**Finding the share of Pb replaced by Sn that gives CsPbBr3 (cubic perovskite) a wanted volume per atom**

This entry determines, by vdW-DF-C09 calculations in SIESTA 5.4.2, the share of Pb replaced by Sn at which CsPbBr3 (cubic perovskite) attains a volume per atom of 38.46 Å³ within 0.10 Å³. Calculations can be done at 0, 33.3, 66.7 and 100 % and at no other settings.

I start at 33.3 % and obtain 38.83 Å³.
The value is above the target. A single run does not tell me the direction, so I try 0 % next and get 39.48 Å³.
The linear estimate through the last two points is 52 %. Taking the nearest available setting, 66.7 %, I obtain 38.18 Å³.
I end the search without a match. Between 33.3 % and 66.7 %, two neighbouring settings, the result passes 38.46 Å³, yet both fall outside the tolerance. Of the two, 66.7 % comes closest with 38.18 Å³. Interpolating linearly, I place the target at about 52 %.